In this example we had 10 crystals of space group P-4m2 and wanted to find one with a band gap of 0.89 eV, within 0.09 eV. We calculated the band gap with B3PW91 in PySCF 2.15.1, one candidate at a time. All structures had been relaxed with PBEsol before we ran the calculations described here. The mean atomic mass of each candidate was known beforehand and is listed below.

```
candidate  mean atomic mass (u)
AlInP2                    50.94
Cu2ICl                    72.36
Ga2SbP                    73.05
AlInSbP                   73.63
CsTiCuN2                  54.47
CdSnAs2                   95.24
In2SbAs                  106.58
Al2SbP                    51.67
Ga2SbAs                   84.03
Al2SbAs                   62.66
```

Among crystals of space group P-4m2, a higher mean atomic mass had mostly gone together with a smaller band gap in earlier results. This pattern helped us decide which candidate to try.

As the first candidate we took AlInSbP. The result was 1.28 eV.

Too high. We moved to a crystal with a higher mean atomic mass and chose Ga2SbAs, at 84.03 u. Its result was 0.90 eV.

This was the crystal we had been looking for, so the search stopped here.